Looking through crystals of space group R3m for the right shear modulus

To find which of 11 crystals of space group R3m reaches a shear modulus of 21.45 GPa (within 4.00 GPa), I calculated candidates one after the other using PET-OMat-S in UPET.

The table below collects the volume per atom of the candidates from earlier calculations.

| candidate | volume per atom (Å³) |
|---|---|
| AlCu2Ir | 13.066 |
| Y2Sc2GaN5 | 12.432 |
| Nb3V3Fe2 | 14.361 |
| ThGd2Fe9 | 15.410 |
| HfWMoC2 | 12.722 |
| SrZrPI | 27.541 |
| BaSrHf2Pd4Bi4 | 27.192 |
| B12AsP | 9.037 |
| Ti2Pt2SiGe | 17.485 |
| Al2CoNi | 12.844 |
| Si2Ge7Sn | 24.267 |

To choose, I relied on what earlier results show for crystals of space group R3m: where the volume per atom is larger, the shear modulus is mostly lower. Y2Sc2GaN5 came first and gave 71.04 GPa. The value was above the target. Going to a larger volume per atom meant Ti2Pt2SiGe, at 17.485 Å³, which gave 62.74 GPa. Since the result was too high, I moved to a crystal with a larger volume per atom, Si2Ge7Sn (24.267 Å³), and got 39.91 GPa. To bring the value down, I chose BaSrHf2Pd4Bi4, with a larger volume per atom of 27.192 Å³, and it gave 25.53 GPa. That is too high, so the next candidate needed a larger volume per atom: SrZrPI, with 27.541 Å³. It gave 22.25 GPa. That matches the target of 21.45 GPa, so the search among the crystals ended here after five runs.